A search among crystals that contain zirconium for a chosen bulk modulus

The question was which of 12 crystals that contain zirconium had a bulk modulus of 104 GPa, within 7 GPa. The bulk modulus was calculated with PBE in CP2K, one candidate at a time. Earlier calculations had already given the mean nearest-neighbour distance for every candidate. These values are collected below.

```
candidate   structure  mean nearest-neighbour distance (Å)
CaZrSeO2       P4/mmm                               2.3777
ZrTiN2         P4/mmm                               2.2241
Mg2ZrGeO6          R3                               1.9914
ZrTaSi2          Pmmm                               2.6672
ZrHfO4           Cmmm                               2.0899
ZrHf3O8          C222                               2.0553
ZrHg3      Cu3Au type                               3.1500
ZrN         NiAs type                               2.3074
ZrTaC2         P4/mmm                               2.2805
ZrGe        rock salt                               2.7461
Ca2ZrHfS6          R3                               2.5980
ZrZn3      Cu3Au type                               2.8809
```

Earlier results for crystals that contain zirconium had shown that those with a larger mean nearest-neighbour distance mostly had a lower bulk modulus, and this guided the choice.

For ZrHf3O8, the first candidate, the bulk modulus was 184 GPa.

The result exceeded the target, and a candidate with a larger mean nearest-neighbour distance was chosen, CaZrSeO2 at 2.3777 Å. This gave 101 GPa.

With this, the crystal in question had been found, and the search concluded.